Finding the biaxial strain in the (0001) plane that gives Zn2SeS (P3m1) the wanted volume per atom

This search looks for the biaxial strain in the (0001) plane that gives Zn2SeS (P3m1) a volume per atom of 21.18 Å³, within 0.07 Å³. All runs use PBEsol in VASP 6.6.1. The available settings are -2.4, -1.2, 0, +1.2 and +2.4 %, and no others can be run.

The first result, at 0 %, is 20.80 Å³.

So far the result is too low. The physics helps here: stretching a crystal usually gives it more volume. Following that, we go to +1.2 %, which gives 21.14 Å³. This is close enough to the target of 21.18 Å³, which ends the search after two runs.